## Finding the biaxial strain in the (0001) plane at which Zr6FeTe2 (P-62m) reaches a given density of states near the Fermi level

To find the biaxial strain in the (0001) plane that gives Zr6FeTe2 (P-62m) a density of states near the Fermi level of 0.895 states/eV per atom within 0.020 states/eV per atom, I ran MS2 calculations in VASP 6.6.1. Before these calculations, the structures were relaxed with PBE, a different method. Settings other than -3, -1.5, 0, +1.5 and +3 % cannot be run.

Starting at 0 % gives 0.780 states/eV per atom. Since the result is too low and a single run shows no direction, I ran +1.5 % next. It gives 0.711 states/eV per atom.

The last two runs give a linear estimate of about -2.5 %. The next run is at -3 %, the nearest setting, and gives 1.002 states/eV per atom. A linear estimate through the last two runs gives about -1.3 %. -1.5 % is the nearest setting there, with 0.897 states/eV per atom. This meets the target of 0.895 states/eV per atom within the tolerance, and the search stops after four runs.